Selection of a crystal from sheets that contain sulfur by its effective hole mass

Using LDA in PySCF 2.15.1, we compute the effective hole mass of 10 sheets that contain sulfur one by one until a candidate reaches 0.412 mₑ within 0.020 mₑ. All calculations use structures that we first relax with PBE+D3(BJ).

Earlier calculations provide the minimum direct gap of each candidate, listed in the following table.

| candidate | form | minimum direct gap (eV) |
|---|---|---|
| SnS2 | single layer | 1.75 |
| Pt3SnS8 | 2 layers | 1.18 |
| MoS2 | single layer | 1.81 |
| Sn3Se4S2 | single layer | 1.20 |
| Sb2TeSeS | single layer | 1.04 |
| PtSnS4 | 3 layers | 1.28 |
| HfS3 | 2 layers | 1.04 |
| WSeS | single layer | 1.89 |
| Bi2S3 | single layer | 1.40 |
| WS2 | single layer | 1.99 |

The choice of candidates follows a trend seen in earlier results for sheets that contain sulfur. In these, a larger minimum direct gap usually comes with a smaller effective hole mass.

Pt3SnS8 comes first, with a calculated effective hole mass of 0.792 mₑ.

A larger minimum direct gap should lower the result, so we calculate WS2, with 1.99 eV, and find 0.367 mₑ.

From a straight line through the two most recent results, the target corresponds to a minimum direct gap of about 1.90 eV. The closest remaining crystal is WSeS (1.89 eV), with a result of 0.415 mₑ.

This crystal fulfils the criterion, which concludes the search.